For AlCo (CsCl type), the strain along [110] under uniaxial stress that brings the mean nearest-neighbour distance to 2.4609 Å within 0.0004 Å was sought through calculations with PBE in CP2K. The settings available for the runs are limited to 0, +0.75, +1.5 and +2.25 %.

The calculation at +0.75 %, the first of the series, gave 2.4583 Å.

As the value was too low and the direction of change was not yet known, a second run was made at +2.25 %. It gave 2.4530 Å.

According to a straight line through the two latest results, the target lies at about +0.01 %. At 0 %, the nearest possible setting, 2.4611 Å was obtained.

This result is within the tolerance, so the search was concluded.